Adjusting the biaxial strain in the (010) plane to set the band gap of MgCoO2 (Pmn2_1)

For MgCoO2 (Pmn2_1), we searched for the biaxial strain in the (010) plane yielding a band gap of 1.076 eV within 0.005 eV, with each run calculated at the PBE+U level in SIESTA. Structural relaxation preceded these calculations and was done with PBEsol. Runs can be carried out only at -1, 0, +1 and +2 %, with no intermediate settings.

We began at +1 %, which yields 1.088 eV. As the value exceeds the target and one run alone gives no indication of direction, we tried 0 % next and obtained 1.122 eV. The value moved away from the target. Going in the opposite direction, to +2 %, gives 1.061 eV. The target of 1.076 eV lies between the results for the neighbouring settings +1 % and +2 %, but neither result is within the tolerance. The closer of the two is +1 %, with 1.088 eV, and a straight line between the two results reaches the target at about +1.4 %.